Which of 12 films that contain aluminium has an electron affinity of 4.84 eV, within 0.10 eV? We calculate the electron affinity for one candidate at a time, with SCAN in GPAW. Before these calculations we relax all structures with PBE.

The table below shows the band gap for each candidate, taken from earlier calculations.

| candidate | crystal structure | film | band gap (eV) |
|---|---|---|---|
| Ga3AlAs4(010) | Cm | 4.1 Å | 2.084 |
| AlAs(110) | zinc blende | 6.1 Å | 0.520 |
| Al2Ga3AsP4(100) | Imm2 | 7.9 Å | 1.616 |
| GaAlP2(100) | P-4m2 | 17.5 Å | 1.423 |
| AlGa2As2P(11-20) | P3m1 | 10.0 Å | 1.135 |
| Al2Ga3As5(100) | Imm2 | 4.1 Å | 1.972 |
| Al6As5P(10-10) | P31m | 6.0 Å | 1.277 |
| AlGa2AsP2(11-20) | P3m1 | 4.0 Å | 2.189 |
| Al3As2P(11-20) | P3m1 | 8.0 Å | 1.519 |
| ScAlN2(110) | P4/mmm | 4.3 Å | 1.393 |
| Al3GaAs3P(010) | Cm | 4.0 Å | 2.192 |
| AlN(0001) | P6_3/mmc | 18.8 Å | 3.632 |

For films that contain aluminium, earlier results link the two properties: when the band gap is larger, the electron affinity is mostly smaller. We choose candidates with this in mind. We start with Al2Ga3AsP4(100). The result is 4.10 eV. The result lies below the target. The next candidate needs a smaller band gap. We take AlGa2As2P(11-20) (1.135 eV) and get 4.30 eV. This is too low. So we pick a crystal with a smaller band gap: AlAs(110), with 0.520 eV. It gives 5.07 eV. We stop the search after three runs. The results and the rule behind the search say that the wanted crystal should have a band gap between 0.520 eV and 1.135 eV. None of the untried candidates lies there. Among the crystals tried, AlAs(110) comes closest, at 5.07 eV.